# On the biaxial strain in the (001) plane required for a given in-plane stress of Fe5Co4Ni (P4/mmm)

At what biaxial strain in the (001) plane does the in-plane stress of Fe5Co4Ni (P4/mmm) reach 0.567 GPa, to within 0.100 GPa? This question is addressed here by calculations with EAM in LAMMPS 22 Jul 2025. The set of settings at which calculations were possible is limited to -1, -0.5, +0.5 and +1 %.

The first calculation, at +1 %, gives 1.144 GPa. At this stage the result is too high. It is known that more stretching needs more tensile stress, and the search therefore moves to -0.5 %. This setting gives -0.554 GPa. A straight line through the preceding two runs meets the target at approximately +0.49 %. Since +0.5 % is the nearest setting available, the calculation is made there, giving 0.568 GPa. The result is therefore within the tolerance, and the search concludes.